The question here is the strain along [0001] under uniaxial stress at which Li2Ta3MnO8 (R3m) attains a mean nearest-neighbour distance of 2.0485 Å, within 0.0006 Å, and it is answered by calculations with SevenNet-l3i5 in SevenNet 0.13.0. Runs could be performed at 0, +1, +2 and +3 % and at no other settings.

A first calculation at 0 % gives 2.0404 Å.

Here the value was too low, and stretching a crystal usually moves its atoms apart. The next setting chosen on that basis was +1 %, giving 2.0444 Å.

Drawing a straight line through the last two results puts the target near +2.0 %, so the next run is at +2 %, the closest setting available. It gives 2.0488 Å.

That result is within the tolerance, and no further runs were needed.